The aim was a density of states near the Fermi level of 0.394 states/eV per atom for InBi (P4/nmm), within 0.001 states/eV per atom, by adjusting the share of Bi replaced by Sn. All runs were PBEsol calculations in Quantum ESPRESSO. Bear in mind that the only settings available for runs are 0, 6.25, 12.5 and 25 %.

To begin with I did a run at 25 % and got 0.446 states/eV per atom. The first run used a setting at one end of the range, and its result was too high. That leaves only the settings on one side, so I tried 12.5 % next, which gave 0.397 states/eV per atom.

That step went the right way but not far enough, so I went further, to 6.25 %, which gave 0.394 states/eV per atom. That falls within the tolerance, so no further runs were needed.